We seek the biaxial strain in the (100) plane for which the strain normal to the plane of Ti2Mo2CN (Imm2) equals −0.41 % within 0.09 %. The calculations are done with PBEsol using VASP. Calculations could be carried out at -1.6, -0.8, +0.8 and +1.6 % and at no other settings.

A first calculation at +1.6 % returns −0.86 %.

The result so far is too low. It is known that a crystal that is stretched in a plane usually gets thinner across it. The next run therefore uses +0.8 %. It gives −0.44 %.

The tolerance is met, and the search stops after two runs.